The task is to find, among 13 crystals of space group I4mm, a crystal whose volume per atom is 12.4 Å³ within 0.7 Å³. Each candidate is calculated in turn with r2SCAN, using the unnamed code. Each candidate's mean atomic mass is available in advance, and the values are set out below.

```
candidate    mean atomic mass (u)
LaRhSi3                      65.2
TiPbTeO2                     82.9
SnAs                         96.8
InBiTeO2                     96.7
SnPb4Te2S3                  129.9
Ca4BiSbO                     72.4
BaCa3Sb2O                    73.9
WSiGe                        94.9
ZrTi3NbN5                    39.8
YSc7In4N12                   43.0
MgGa3Pt                      85.7
TiWO5                        44.5
Zr4Ti4CuAg3                  78.6
```

For crystals of space group I4mm, earlier results indicate that the volume per atom is mostly larger where the mean atomic mass is higher. We let this steer the search.

The search opens with MgGa3Pt, which gives 17.7 Å³.

The result is above the target. The next candidate should have a lower mean atomic mass, and LaRhSi3, at 65.2 u, gives 18.0 Å³.

The value for LaRhSi3 lies further from the target than before. The mean atomic mass is evidently not all that counts, and we proceed. To bring the value down, we move to YSc7In4N12, whose mean atomic mass of 43.0 u is lower. Its result is 12.1 Å³.

This crystal is therefore the one we wanted, found after three runs.